### Finding the strain along [100] under uniaxial stress at which Mg2Zn2Te3Se (Fmm2) reaches a target volume per atom

At which strain along [100] under uniaxial stress does the volume per atom of Mg2Zn2Te3Se (Fmm2) reach 28.32 Å³, within 0.01 Å³? Calculations with LDA in CP2K 2026.2 answer this. Calculations can be done at -1.5, -1, -0.5 and 0 % and at no other setting.

At 0 %, the first run gives 28.40 Å³.

It is known that stretching a crystal usually gives it more volume. With the current value too high, the search continues at -0.5 %, which yields 28.34 Å³.

The direction was right, but the step was too short. A run further on, at -1 %, gives 28.28 Å³.

No available setting meets the target. The target of 28.32 Å³ falls between the results of the neighbours -1 % and -0.5 %, neither of which is close enough, and the nearer one is -0.5 % at 28.34 Å³. Linear interpolation places the target at about -0.67 %.